Searching crystals of space group Pm-3m that contain oxygen for a target density

Among 12 crystals of space group Pm-3m that contain oxygen, we look for a density of 12.10 g/cm³, with a tolerance of 0.20 g/cm³. The density is calculated with PBE in VASP, one crystal after another.

The mean atomic mass is already known for every candidate and is listed below.

| candidate | mean atomic mass (u) |
|---|---|
| Mg3SeO | 33.6 |
| KNb3O | 66.8 |
| BaCa3O4 | 40.2 |
| Ga2O3 | 37.5 |
| BiO4 | 54.6 |
| Zn3PbO | 83.9 |
| Mg3SnO4 | 32.0 |
| Na3OF | 20.8 |
| Al3BiO | 61.2 |
| Ta3SnO4 | 90.7 |
| La2O3 | 65.2 |
| Mg2Ti3O3 | 30.0 |

For crystals of space group Pm-3m that contain oxygen, earlier results suggest that the mean atomic mass and the density tend to rise together. That helps in choosing which candidate to try.

1. The search begins with Mg3SnO4. Its calculated density is 4.45 g/cm³.
2. That falls short. A crystal with a higher mean atomic mass is next, namely Ta3SnO4 at 90.7 u, giving 12.03 g/cm³.

This crystal is the one we were looking for.